The objective was an elastic constant C11 of 39.6 GPa, within 5.0 GPa, from one of 10 crystals that contain bismuth. Candidates were calculated one after another in UPET with PET-OMat-S.

Earlier calculations had given the following values of volume per atom for the candidates.

| candidate | structure | volume per atom (Å³) |
|---|---|---|
| InPd4Bi | P-6m2 | 18.1 |
| RbBiTe2 | P6_3/mmc | 40.0 |
| Na2LaBiSb | P4/nmm | 31.1 |
| Au5Bi | R32 | 19.9 |
| LaFeBi2O6 | R3 | 15.4 |
| LiPd2Bi | P4/mmm | 17.9 |
| NbFeBi | half-Heusler | 18.8 |
| KNa2Bi | Heusler | 31.8 |
| AlGaBiP | P3m1 | 26.6 |
| InPd2BiSb2 | R3m | 24.4 |

The choice was guided by earlier results for crystals that contain bismuth, among which a larger volume per atom mostly went with a lower elastic constant C11.

A first calculation for LiPd2Bi returned 88.8 GPa.

The value was above the target. InPd2BiSb2 followed, with a larger volume per atom of 24.4 Å³, and yielded 97.8 GPa.

Against expectation from the volume per atom, the result for InPd2BiSb2 moved away from the target. The search was continued. To bring the value down, a larger volume per atom was needed. KNa2Bi, at 31.8 Å³, was calculated and returned 23.9 GPa.

Drawing a straight line through the last two points gave a volume per atom of about 30.2 Å³. Na2LaBiSb, with 31.1 Å³, was nearest among those left and yielded 43.2 GPa.

This crystal fulfilled the target, 39.6 GPa, and the search ended after four runs.